Search over pressure for a target band gap of AlBN2 (P-62m)

Target: a band gap of 2.26 eV for AlBN2 (P-62m), within 0.03 eV. Parameter: pressure. Method: rev-vdW-DF2 in Quantum ESPRESSO. Calculations are available only at the following settings: 0, 1, 2 and 4 GPa.

A first calculation at 0 GPa yields 2.55 eV.

Run 1 was made at an extreme setting. Its result exceeds the target, which leaves the settings on one side as the only candidates. 2 GPa follows and yields 2.24 eV. This is within the tolerance, and the search ends.